The question was at which shear strain between [0001] and [11-20] the mean nearest-neighbour distance of Y2O3 (P-3m1) would come to 2.2700 Å, with a tolerance of 0.0010 Å. Calculations with MACE-MPA-0+D3(BJ) in MACE were used to answer it. Runs could be carried out only at 0, +1.8, +3.6 and +5.4 %.

A first run was made at +3.6 %. It gave 2.2670 Å. This came out too low, but one run alone did not show the direction, so a second run followed at +1.8 %, giving 2.2725 Å. No setting met the requirement. The neighbouring settings +1.8 % and +3.6 % gave results on either side of 2.2700 Å, and both were outside the tolerance. +1.8 % came closest, at 2.2725 Å, and linear interpolation placed the target at roughly +2.6 %.